Searching crystals of space group Pmn2_1 for a target formation energy

This search targets a formation energy of −0.577 eV/atom (within 0.060 eV/atom) among 12 crystals of space group Pmn2_1. I calculate candidates one by one with PBEsol in VASP. Earlier calculations give the mean nearest-neighbour distance for each candidate, as summarised below.

| candidate | mean nearest-neighbour distance (Å) |
|---|---|
| Fe3NiP2 | 2.171 |
| Li2AlGaO4 | 1.831 |
| CoPdSi2 | 2.307 |
| ZnAu2SiS4 | 2.219 |
| InCuAu2Sn4 | 2.730 |
| MgGeO2 | 1.837 |
| Bi2IBrO2 | 2.502 |
| Ga3As2P | 2.398 |
| CoRuSiGe | 2.357 |
| AgBiF4 | 2.347 |
| Zn2GaAgS4 | 2.313 |
| Li2ZnSiS4 | 2.212 |

I guide the selection by a trend seen in earlier results for crystals of space group Pmn2_1: a larger mean nearest-neighbour distance mostly comes with a higher formation energy.

For the first candidate, CoRuSiGe, the calculation gives −0.419 eV/atom. Too high. A crystal with a smaller mean nearest-neighbour distance comes next, namely CoPdSi2 at 2.307 Å, which gives −0.583 eV/atom. This crystal is the one sought, as its value is close enough to −0.577 eV/atom to meet the tolerance.